## Strain along [001] under uniaxial stress as a means of adjusting the density of Ta3NbC4 (C2/m)

The aim was to find the strain along [001] under uniaxial stress that brings the density of Ta3NbC4 (C2/m) to 12.609 g/cm³, within 0.004 g/cm³. The calculations used PET-OMat-S in UPET. Calculations are available only at -0.5, 0, +0.5 and +1 %.

We started at 0 % and obtained 12.585 g/cm³.

So far the result is too low. It is known that stretching a crystal usually lowers its density. The search therefore moves to -0.5 %. There the value is 12.610 g/cm³.

This lies within the tolerance of the target value. No further runs are needed.

From interpolation between the runs, exactly 12.609 g/cm³ corresponds to about -0.480 %.